Problem: from 9 crystals that contain oxygen, find a crystal with a mean nearest-neighbour distance of 1.779 Å (tolerance 0.020 Å). The mean nearest-neighbour distance is computed with MACE-MPA-0 in MACE for one candidate at a time.

The search is guided by the mean atomic mass, which is known for all candidates:

| candidate | mean atomic mass (u) |
|---|---|
| Sr2FeRuO6 (Fm-3m) | 42.8 |
| NbRu2PbO6 (P4/mmm) | 59.8 |
| RbScTa2O6 (I-42m) | 58.8 |
| NaLaHf2O6 (Fm-3m) | 61.5 |
| Li2PtOsO6 (R-3) | 49.5 |
| Sr2RuSnO6 (I4/m) | 49.1 |
| CsLiH4SO5 (Cm) | 21.3 |
| NaLaSn2O6 (Pmm2) | 49.5 |
| K4Bi2O5 (Amm2) | 59.5 |

For crystals that contain oxygen, earlier results indicate that a higher mean atomic mass mostly goes with a larger mean nearest-neighbour distance. The search uses this relation.

For NaLaHf2O6, chosen first, the result is 2.221 Å. The last value is too high. Choosing a lower mean atomic mass leads to Sr2RuSnO6, with a mean atomic mass of 49.1 u, which gives 2.145 Å. This is too high, so a crystal with a lower mean atomic mass is taken next: CsLiH4SO5, with 21.3 u. It gives 1.441 Å. The result is below the target. The next candidate should have a higher mean atomic mass, and Sr2FeRuO6 (mean atomic mass 42.8 u) gives 2.139 Å. After four runs, the search stops. The guiding rule, applied to the results so far, calls for a mean atomic mass between 21.3 u and 42.8 u, and no candidate that remains untried has a mean atomic mass in that interval. The nearest value was found for CsLiH4SO5: 1.441 Å.